## Going through films with (010) faces for one with the wanted work function

Looking for a work function of 4.70 eV within 0.07 eV among 12 films with (010) faces, calculating one candidate at a time with PBEsol in GPAW 26.7.0. From earlier calculations we already know the mean nearest-neighbour distance for every candidate. Here they are:

| candidate | crystal structure | film | mean nearest-neighbour distance (Å) |
|---|---|---|---|
| NiCu5(010) | C2/m | 3.8 Å | 2.43 |
| FeCoB(010) | Ima2 | 10.0 Å | 2.04 |
| FeB4(010) | Pnnm | 13.2 Å | 1.74 |
| Pt3Se4S2(010) | C2/m | 5.6 Å | 2.41 |
| Y2Al2SiGe(010) | Amm2 | 4.0 Å | 2.67 |
| FeCo(010) | P2_1/m | 7.9 Å | 2.37 |
| TiPtSi(010) | Pnma | 5.7 Å | 2.44 |
| ZrPtSi2(010) | Pmn2_1 | 11.5 Å | 2.51 |
| NbMn(010) | Cmmm | 11.1 Å | 2.53 |
| Zn2Al3(010) | – | 14 Å, Al at the surface | 2.75 |
| Si2Ge2SnC(010) | Imm2 | 3.8 Å | 2.28 |
| WSiGe(010) | Pmmn | 12.0 Å | 2.60 |

For films with (010) faces, past results show mean nearest-neighbour distance and work function mostly moving in opposite directions: a larger mean nearest-neighbour distance, a smaller work function. That steers the search. Starting with Zn2Al3(010): 4.05 eV. Below target. Next is TiPtSi(010), with a smaller mean nearest-neighbour distance (2.44 Å). Result: 4.67 eV. This one fits 4.70 eV within the tolerance, so the search ends here after two runs.